The aim is to find the biaxial strain in the (001) plane at which TiPtSi2 (P2_1/m) reaches a mean nearest-neighbour distance of 2.4676 Å, to within 0.0009 Å. We use PBEsol calculations, run in VASP. We can only run the calculation at 0, +0.75, +1.5 and +2.25 %.

We start at 0 %, which gives 2.4625 Å. The value so far is too low. Since stretching a crystal usually moves its atoms apart, the next setting to try is +0.75 %, which gave 2.4677 Å. That is inside the tolerance for a target of 2.4676 Å, so we stop after two runs.